In this example we had 11 crystals that contain boron and wanted to find one with a longitudinal speed of sound of 8.234 km/s, within 0.200 km/s. We calculated the longitudinal speed of sound with PET-OMAD-S in UPET 0.3.1, one candidate at a time.

For every candidate, the mean atomic mass was known in advance. It is given in the table below.

```
candidate	structure	mean atomic mass (u)
InBSb2	P3m1	92
AlB3P4	P3m1	23
Al2BP3	P3m1	26
InBSb2	P-4m2	92
Ga2BP3	Cc	41
AlGaBSb3	Imm2	79
BaBC7	Amm2	26
Mg2HfB6	R-3m	32
AlB2SbP2	I-4m2	39
Cd3Pb3B2C2	P-6m2	100
Ga7BP8	Pm	47
```

Our choice was guided by earlier results for crystals that contain boron. In those, a higher mean atomic mass had mostly come with a lower longitudinal speed of sound.

1. As the first candidate we took BaBC7. The result was 8.441 km/s.
2. Too high. We moved to a crystal with a higher mean atomic mass and chose AlB2SbP2, at 39 u. Its result was 7.026 km/s.
3. This was too low, so next we chose a crystal with a lower mean atomic mass: Mg2HfB6, whose mean atomic mass is 32 u. It gave 8.350 km/s.

This was the crystal we had been looking for, so the search stopped here.